**Lattice parameter b of ZrSn2S6 (single layer) as a function of share of S replaced by Se**

The share of S replaced by Se at which ZrSn2S6 (single layer) has a lattice parameter b of 19.795 Å (tolerance 0.030 Å) is determined from a series of PBEsol calculations with VASP. Calculations are available only at 0, 16.7, 50, 83.3 and 100 %.

The search begins at 16.7 % with a result of 19.162 Å. The value falls short of the target. One run does not show which way to go, so the next is at 83.3 %, giving 19.707 Å. The straight line through the previous two results meets the target at roughly 94 %, so the next run is at 100 %, the closest setting available. It gives 19.794 Å. This satisfies the tolerance for the target value 19.795 Å, and the search ends after three runs.